### Finding the right pressure for a chosen lattice parameter c in Si (P6_3/mmc)

We look for the pressure that gives Si (P6_3/mmc) a lattice parameter c of 6.2618 Å, within 0.0080 Å. Each run is a PET-OMat-S calculation in UPET. Runs were possible at a fixed set of settings only. These were 0, 2, 4 and 8 GPa.

The search begins at 0 GPa, with a result of 6.3448 Å.

The search tries 2 GPa next and gets 6.3015 Å. The reason for this choice is simple. The value was too high, and pressure usually shortens the lattice parameters.

A linear estimate from the last two results points to about 3.8 GPa. We run the closest setting, 4 GPa, and get 6.2620 Å.

The result at 4 GPa, 6.2620 Å, is within range of 6.2618 Å. So 4 GPa is the answer, after three runs.

Below is a list of every run, from first to last.

```json
[
  {"pressure (GPa)": 0, "c (Å)": 6.3448},
  {"pressure (GPa)": 2, "c (Å)": 6.3015},
  {"pressure (GPa)": 4, "c (Å)": 6.2620}
]
```